### Locating the biaxial strain in the (001) plane that yields a desired in-plane stress for TiNbSiGe (Pmm2)

This section locates the biaxial strain in the (001) plane at which the calculated in-plane stress of TiNbSiGe (Pmm2) equals −3.41 GPa, within 0.60 GPa. All runs use PBE in CP2K. Runs can be carried out only at -2, -1, +1 and +2 %, with no intermediate settings.

At +2 %, the initial calculation yields 5.60 GPa. −1 % is chosen next because the value is too high and more stretching needs more tensile stress. This run gives −3.37 GPa. The result is close enough to the target of −3.41 GPa, so no further runs are needed.